My goal was a volume per atom of 9.608 Å³ for TaVN2 (Imm2), within 0.010 Å³, by adjusting the strain along [010] under uniaxial stress. I did the calculations in VASP 6.6.1 at the PBE level. Any run I do has to be at one of -4.5, -3, -1.5 and 0 %, as no other settings are possible.

The first calculation was at 0 %. It came out at 9.886 Å³. The last result was too high, and since stretching a crystal usually gives it more volume, -3 % was the sensible next setting. That run gave 9.694 Å³.

A straight line through the last two runs reaches the target at about -4.3 %. The nearest setting I could use was -4.5 %, and it gave 9.601 Å³. Close enough to the target, so I stopped here.